For WMoN3F3 (Cm), we look for the biaxial strain in the (100) plane that gives a mean nearest-neighbour distance of 1.8653 Å within 0.0009 Å, using PET-OMat-S calculations in UPET. We restrict the calculations to the settings -2.4, -1.2, 0, +1.2 and +2.4 %, since the setup admits no others.

We start at 0 % and obtain 1.8716 Å. The current value is too high. Since stretching a crystal usually moves its atoms apart, the search moves to −1.2 %, which gives 1.8678 Å. From a linear estimate through the last two points, the target lies at about −2.0 %. At the nearest setting, −2.4 %, we find 1.8635 Å. Neither −2.4 % nor −1.2 % gives a result within the tolerance, although the target of 1.8653 Å lies between them and no setting exists in between. The closer of the two is −2.4 % with 1.8635 Å. Drawing a straight line between both results, we estimate −1.9 %.